**Choosing among crystals of space group F-43m that contain platinum to match a set volume per atom**

This page records a search among 13 crystals of space group F-43m that contain platinum for a volume per atom of 8.955 Å³, with a tolerance of 0.200 Å³. Each candidate is calculated in turn with PBE in VASP 6.6.1. Below, each candidate is listed with its known mean atomic mass.

| candidate | mean atomic mass (u) |
|---|---|
| GaFeNiPt | 94.8 |
| MgPt4Sn | 153.9 |
| InCuPtSn | 123.0 |
| GaAg2Pt | 120.1 |
| Li2InPt | 80.9 |
| Cu2AuPt | 129.8 |
| Be5Pt | 40.0 |
| HfPt5 | 192.3 |
| PtTeS | 118.2 |
| MgGaAgPt | 99.2 |
| MnAlPtSn | 98.9 |
| ZrHfAlPt | 122.9 |
| AlFeNiPt | 84.2 |

The choice is guided by earlier results for crystals of space group F-43m that contain platinum, in which candidates with a higher mean atomic mass mostly have a larger volume per atom.

For PtTeS, the first candidate, the calculated volume per atom is 25.859 Å³. This is above the target, so we move to a crystal with a lower mean atomic mass, namely Li2InPt (80.9 u), which gives 16.233 Å³. From a straight line through the last two results, the mean atomic mass we want is about 52.7 u. The nearest remaining candidate is Be5Pt (40.0 u), giving 8.894 Å³. With 8.894 Å³, Be5Pt meets the target of 8.955 Å³, after three runs in total.